### A target work function among films with (001) faces that contain carbon

The question here is which of 13 films with (001) faces that contain carbon has a work function of 4.51 eV, within 0.05 eV. The work function is calculated for one candidate at a time with PBEsol in the unnamed code.

Each candidate's mean nearest-neighbour distance has been calculated before, and the table below summarizes these results.

```
candidate,crystal structure,film,mean nearest-neighbour distance (Å)
LaC2(001),I4/mmm,13.1 Å,1.710
Si2C(001),Fd-3m,10.1 Å,2.001
HfTa2C3(001),I4/mmm,6.7 Å,2.177
Ti2CN(001),Pmmn,18.1 Å,2.083
PaC2(001),–,"9 Å, C at the surface",1.674
Hf3CN2(001),Immm,19.3 Å,2.227
Ta2VC3(001),Immm,9.2 Å,2.108
Ti2NbC3(001),–,"13 Å, Nb at the surface",2.084
Ta4NbC4(001),I4/m,4.4 Å,2.141
La2BC3(001),–,"13 Å, B at the surface",1.759
HfTi2C3(001),–,"13 Å, Hf at the surface",2.134
W2C(001),Pbcn,10.4 Å,2.080
Pa3Ge2C4(001),–,"9 Å, Ge at the surface",1.985
```

For films with (001) faces that contain carbon, a larger mean nearest-neighbour distance has mostly been found together with a smaller work function in earlier results. The search uses this to decide which candidate to calculate next.

The first candidate is Hf3CN2(001), whose work function comes out as 2.84 eV.

With the last result too low, LaC2(001) is chosen next for its smaller mean nearest-neighbour distance of 1.710 Å. Its calculation gives 4.10 eV.

Since the result lies below the target, a crystal with a smaller mean nearest-neighbour distance is taken next: PaC2(001), at 1.674 Å, which gives 4.52 eV.

The calculation for PaC2(001) gives 4.52 eV, which meets the target. In total, three runs were needed.